This entry searches 11 zirconium vacancies for a defect formation energy of 1.4 eV within 0.2 eV. Each candidate is calculated in turn with PBEsol in Quantum ESPRESSO.

Earlier calculations give the outward shift of the neighbours of each candidate, listed below.

| candidate | crystal structure | defect | mean outward shift of neighbours (Å) |
|---|---|---|---|
| Zr6P2O | C2/m | Zr vacancy (15-fold site), cell of 26 atoms | 0.07 |
| ZrTiNbN3 | Imm2 | Zr vacancy, cell of 29 atoms | 0.02 |
| Zr4O | Pm-3m | Zr vacancy (12-fold site), cell of 39 atoms | 0.00 |
| ZrTaNb2N4 | P-6m2 | Zr vacancy, cell of 31 atoms | 0.03 |
| Zr6AlSiC4 | P-6m2 | Zr vacancy (site 2 of 3), cell of 35 atoms | 0.17 |
| ZrHf3O8 | P-4m2 | Zr vacancy, cell of 47 atoms | 0.08 |
| Zr2HfCN2 | P3m1 | Zr vacancy (next to 3 C and 3 N), cell of 23 atoms | 0.09 |
| Zr3Sn | Pm-3n | Zr vacancy, cell of 31 atoms | -0.01 |
| ZrAl2 | P6_3/mmc | Zr vacancy, cell of 35 atoms | 0.01 |
| Zr3Hg | Pm-3n | Zr vacancy, cell of 31 atoms | -0.03 |
| Zr3N2 | R-3c | Zr vacancy, cell of 29 atoms | 0.13 |

In earlier results for zirconium vacancies, those whose outward shift of the neighbours is larger mostly have a higher defect formation energy. The selection follows this rule, restricted to zirconium vacancies.

A first calculation for the Zr vacancy in Zr2HfCN2 yields 5.5 eV.

The next candidate, the Zr vacancy in ZrTaNb2N4, has a smaller outward shift of the neighbours of 0.03 Å and gives 2.4 eV.

A linear estimate through the last two points gives an outward shift of the neighbours of about 0.01 Å, so the Zr vacancy in ZrAl2, at 0.01 Å, is next. It yields 1.5 eV.

The search stops here, since this crystal meets the target. Total: three runs.